**Finding the strain along [100] under uniaxial stress at which NbMoSe4 (Cm) reaches a set transverse strain**

This search looks for the strain along [100] under uniaxial stress at which the transverse strain of NbMoSe4 (Cm) equals 0.16 % within 0.01 %. Each run is a rev-vdW-DF2 calculation in VASP 6.6.1. The workflow only runs at a fixed set of settings, so I can choose among -1.5, -0.75, +0.75 and +1.5 % and no other values.

The run at -0.75 % comes first and gives 0.07 %.

So far the result has been too low. A crystal that is stretched in one direction usually shrinks across it, which is why I chose -1.5 % for the next run. The result was 0.16 %. The value is within the tolerance, which completes the search in two runs.